**How to screen crystals that contain platinum for a target Debye temperature**

This search goes through 10 crystals that contain platinum to find one with a Debye temperature of 220.71 K, within 7.00 K. The Debye temperature is calculated with MACE-MPA-0 in MACE 0.3.16, one candidate at a time.

The mean atomic mass of each candidate is already known, as listed in the table below.

| candidate | structure | mean atomic mass (u) |
|---|---|---|
| Co2PdPt | C2/m | 104.84 |
| Sr3Pt2O7 | C2/m | 63.75 |
| CuPt | P4/mmm | 129.31 |
| FeNi2Pt | Pmm2 | 92.08 |
| PdPt3Te3Se5 | R3 | 122.44 |
| Ni5PtSi4Ge2 | Pm | 62.18 |
| PtW3 | Pm-3n | 186.65 |
| Fe2NiPt | R3m | 91.37 |
| MnNi2Pt | Cmmm | 91.85 |
| NiPdPt | P3m1 | 120.06 |

What do earlier results for crystals that contain platinum tell us? Mostly, a higher mean atomic mass goes together with a lower Debye temperature, and we will let this guide the choice.

1. We begin with Sr3Pt2O7. Its calculated Debye temperature is 352.68 K.
2. That is too high, so next is a crystal with a higher mean atomic mass: PdPt3Te3Se5, at 122.44 u. It gives 207.76 K.
3. Using a straight line through the two latest results, the estimate is a mean atomic mass of about 117.20 u. Of the candidates left, NiPdPt (120.06 u) is closest, and its result is 309.53 K.

So far the search has not found a match. From the results and the rule that guided the search, the crystal we want should have a mean atomic mass between 120.06 u and 122.44 u, yet none of the remaining candidates falls in that range. The closest result came from PdPt3Te3Se5, with 207.76 K.